### Minimum direct gap among crystals that contain silicon

In this part we want to find which of 9 crystals that contain silicon has a minimum direct gap of 2.73 eV, within 0.20 eV. The minimum direct gap is calculated for one candidate at a time with revPBE in PySCF. We did not relax the structures in this step. They had already been relaxed with PBEsol.

The known mean atomic mass values of the candidates are these:

| candidate | mean atomic mass (u) |
|---|---|
| OsSi (P2_13) | 109.16 |
| Si5Ge3 (Pmm2) | 44.79 |
| SiO2 (P3_121) | 20.03 |
| SiC (wurtzite) | 20.05 |
| SiGe (P-6m2) | 50.36 |
| Si5PbN8 (F-43m) | 32.83 |
| SiGe (wurtzite) | 50.36 |
| SiO2 (I-42d) | 20.03 |
| Si3N4 (P6_3/m) | 20.04 |

Earlier results for crystals that contain silicon show that those with a higher mean atomic mass mostly have a smaller minimum direct gap. We used this to guide which candidate to try. We started with Si5Ge3, which gives 0.59 eV. The result is too low. SiC, with a mean atomic mass of 20.05 u, is a candidate with a lower mean atomic mass, and it gives 4.27 eV. The linear estimate from the last two results is a mean atomic mass of about 30.40 u. We chose Si5PbN8, the nearest of those left at 32.83 u, and got 2.64 eV. This crystal fits the target of 2.73 eV, and the search ends after three runs.